**Solution: choosing one of the films that contain nitrogen by its ionisation energy**

The task is to pick from 12 films that contain nitrogen one whose ionisation energy is 6.554 eV, to within 0.090 eV. I run HSE06@PBE calculations in GPAW 26.7.0 for one candidate after another. The structures used here had already been relaxed with r2SCAN. I start from the band gaps found in earlier calculations, listed here for each candidate.

| candidate | crystal structure | film | band gap (eV) |
|---|---|---|---|
| GaBN2(11-20) | P3m1 | 7.2 Å | 3.3 |
| AlGa5N6(10-10) | P31m | 14.3 Å | 3.3 |
| InAlN2(010) | Cm | 6.6 Å | 2.2 |
| CsCSN(100) | Pnma | 8.2 Å | 5.0 |
| NaTaN2(11-20) | R-3m | 7.8 Å | 2.1 |
| AlN(110) | zinc blende | 9.3 Å | 3.9 |
| Na3PN2O6(010) | Imm2 | 5.2 Å | 4.4 |
| BaCSNCl(010) | P2_1/m | 4.6 Å | 5.4 |
| SrZn2N2(11-20) | P-3m1 | 3.6 Å | 1.4 |
| Al3AsPN(010) | Imm2 | 7.4 Å | 1.5 |
| Al2PN(010) | Cm | 5.2 Å | 2.7 |
| MgGeN2(11-20) | R3m | 9.6 Å | 1.9 |

Earlier results for films that contain nitrogen show that those with a larger band gap mostly have a higher ionisation energy. I use this to choose the next candidate.

I begin with InAlN2(010) and get an ionisation energy of 6.112 eV. The value is too low, so the next candidate is Al2PN(010), with a larger band gap of 2.7 eV. It yields 6.117 eV. Since that falls short, I pick GaBN2(11-20), with the larger band gap of 3.3 eV. Its result is 6.055 eV. The result for GaBN2(11-20) moved away from the target, against the rule of thumb. So the band gap is not all that counts, and I continue the search. To bring the value up I need a larger band gap, so I calculate AlN(110) (3.9 eV) and find 6.576 eV. With this I have found the crystal for the target of 6.554 eV after four runs.